## Which of the crystals of the WC type has the wanted Young's modulus?

The task is to find, among 11 crystals of the WC type, a crystal whose Young's modulus is 340 GPa, to within 10 GPa. Each candidate is calculated in turn with PBEsol in GPAW 26.7.0.

We begin with what is already known. Earlier calculations provide the volume per atom for every candidate, and these values are collected here.

| candidate | volume per atom (Å³) |
|---|---|
| MoN | 9.882 |
| TiN | 9.582 |
| TaC | 11.335 |
| MoP | 14.163 |
| WP | 14.292 |
| TaAs | 17.084 |
| TaP | 15.533 |
| WGe | 15.635 |
| TaN | 10.653 |
| WC | 10.285 |
| WN | 10.059 |

For crystals of the WC type, a larger volume per atom has mostly gone together with a lower Young's modulus in earlier results. We use this to decide which candidate to try.

The search starts with MoP, which gives 360 GPa.

Too high. WP, with a larger volume per atom of 14.292 Å³, comes next. It yields 382 GPa.

WP does not behave as the rule of thumb predicts, since its result moved away from the target. So other factors besides the volume per atom play a part, and the search continues. To bring the value down, we picked TaP, with a larger volume per atom of 15.533 Å³, and obtained 334 GPa.

With this result the search ends: this crystal is the one that was looked for.